Calculations with PBEsol in the unnamed code are used to find the pressure at which Mg2Ge (antifluorite) has a density of 3.27 g/cm³, within 0.03 g/cm³. Runs are available only at the following settings: -2, -1, 0, 3, 5, 7.5 and 10 GPa.

A first calculation at −1 GPa gives 3.06 g/cm³.

It is known that pressure raises the density. As the value so far is too low, 5 GPa is the appropriate next setting. It yields 3.39 g/cm³.

Drawing a straight line through the last two results puts the target near 2.8 GPa. The next run uses 3 GPa and gives 3.29 g/cm³.

The target of 3.27 g/cm³ is met within the tolerance after three runs.

Each run mentioned so far is listed below, ordered by the time it was made.

| pressure (GPa) | density (g/cm³) |
|---|---|
| −1 | 3.06 |
| 5 | 3.39 |
| 3 | 3.29 |